We look for the pressure that brings the lattice thermal conductivity at 300 K of NaF (rock salt) to 19.6 W/(m K), allowing a deviation of 0.6 W/(m K). Each run uses PBEsol in GPAW. Runs are possible at 0, 1.5, 3 and 4.5 GPa and at no other setting.

The first run, at 0 GPa, gives 15.5 W/(m K).

Next comes 1.5 GPa, which gives 19.7 W/(m K). It is chosen because the first run, made at the extreme setting, gave a value that was too low, so only settings on the opposite side are left to try.

Since this value lies within the tolerance, no further run is needed.

If we interpolate between the runs, exactly 19.6 W/(m K) corresponds to about 1.46 GPa.